The aim is to locate the biaxial strain in the (001) plane for which SiO2 (rutile) has a mean nearest-neighbour distance of 1.7462 Å, accurate to 0.0004 Å, and LAMMPS calculations at the BKS level serve this purpose. Calculations are available only at 0, +0.75, +1.5 and +2.25 %, so the answer has to be drawn from these settings.

A calculation at 0 % provides the starting value of 1.7543 Å. A value that is too high at the very end of the range leaves only the settings on one side to be tried, and the search accordingly moved to +0.75 %, where the result was 1.7519 Å. A linear estimate based on the two latest runs gives roughly +2.53 %, and the calculation at the closest available setting, +2.25 %, returns 1.7461 Å. Since this meets the target of 1.7462 Å within the tolerance, the search ended here, having required three runs in all.